## The maximum zone-centre phonon frequency without LO shift of crystals of space group I4/mmm and the search for a wanted value

The aim of this search is to find which of 16 crystals of space group I4/mmm has a maximum zone-centre phonon frequency without LO shift of 214.28 cm⁻¹, within 20.00 cm⁻¹. The maximum zone-centre phonon frequency without LO shift is calculated with PET-OMat-S in UPET 0.3.1 for one candidate at a time.

The following table collects the mean nearest-neighbour distance of every candidate, taken from earlier calculations.

```
candidate     mean nearest-neighbour distance (Å)
YSc2GaN4                                    2.196
Mg2Ni4RhRuC2                                2.096
YSc2InN4                                    2.320
TaV2N3                                      2.034
Ca2SiO4                                     1.959
Ag2PdH4                                     1.867
TaAl2Cu                                     2.721
Ni2PdPt                                     2.631
Ti3NbN4                                     2.130
Ir2RuSi6                                    2.464
Mg2Sn2PbS5                                  2.643
BaMg4                                       3.215
YSc2AlN4                                    2.157
BaMnBiAs                                    2.978
LaMo2B2                                     2.458
BaVSb2                                      3.010
```

Among crystals of space group I4/mmm, earlier results show that those with a larger mean nearest-neighbour distance mostly have a lower maximum zone-centre phonon frequency without LO shift. This trend guided the choice of candidates.

The search begins with Ir2RuSi6, for which the calculation gives 353.18 cm⁻¹.

The value exceeds the target, and the search therefore moves to a larger mean nearest-neighbour distance. For Ni2PdPt, with a mean nearest-neighbour distance of 2.631 Å, the result is 238.37 cm⁻¹.

A linear estimate from the two most recent results places the target near a mean nearest-neighbour distance of 2.666 Å. Among the crystals left, Mg2Sn2PbS5, with 2.643 Å, is closest and yields 323.79 cm⁻¹.

The result for Mg2Sn2PbS5 moved away from the target, contrary to the rule of thumb, which shows that the mean nearest-neighbour distance is not the only factor. The search nevertheless continues. Since the result lies above the target, the next candidate should have a larger mean nearest-neighbour distance. This is BaMnBiAs, with 2.978 Å, and its calculation gives 200.18 cm⁻¹.

This crystal is therefore the one that was sought, found after four runs.